The goal is a mean nearest-neighbour distance of 2.4007 Å, within 0.0500 Å, among 14 crystals that contain sodium. The candidates are calculated one by one with r2SCAN in VASP. The following table lists the mean atomic mass of all candidates, which is already available.

```
candidate           mean atomic mass (u)
KNa5Sb2 (P3m1)                     49.70
Na3Bi (P6_3/mmc)                   69.49
Cs2NaYF6 (Fm-3m)                   49.17
KNaNb2O6 (Pmma)                    34.39
Na2TaNbO6 (P4mm)                   41.58
NaAgCl2 (P3m1)                     50.44
KNaTe (Pnma)                       63.23
NaAg3C2O6 (P-3m1)                  38.88
NaZn3Al (P6/mmm)                   49.22
Cs2NaLaCl6 (Fm-3m)                 64.04
Na2SrSiS4 (I-42m)                  36.24
NaLiTa2O6 (R3)                     48.78
NaCl (rock salt)                   29.22
NaSbTeSe (P2/m)                    87.83
```

For crystals that contain sodium, earlier results suggest that the mean atomic mass and the mean nearest-neighbour distance mostly rise together, so those with a higher mean atomic mass tend to have a larger mean nearest-neighbour distance. This guides the choice.

Starting with KNa5Sb2, the mean nearest-neighbour distance is 3.1621 Å. That is too high, so a crystal with a lower mean atomic mass is next: KNaNb2O6, whose mean atomic mass is 34.39 u. It gives 2.1412 Å. Drawing a straight line through the two latest results suggests a mean atomic mass of roughly 38.28 u. The closest remaining crystal is NaAg3C2O6, at 38.88 u, which yields 1.6893 Å. Contrary to the rule of thumb, NaAg3C2O6 takes us further from the target, which shows that the mean atomic mass alone does not decide the outcome. We carry on from here. Because the result is too low, we choose NaZn3Al next, whose mean atomic mass of 49.22 u is higher. Its value is 2.6411 Å. From a straight line through the previous two points, the target should correspond to a mean atomic mass near 46.61 u. NaLiTa2O6, with 48.78 u, is the closest candidate left and comes out at 1.9819 Å. Below target. The next choice is Cs2NaYF6, with a higher mean atomic mass of 49.17 u. Its result is 2.3946 Å. With this result the search is complete, as this crystal is the one we set out to find.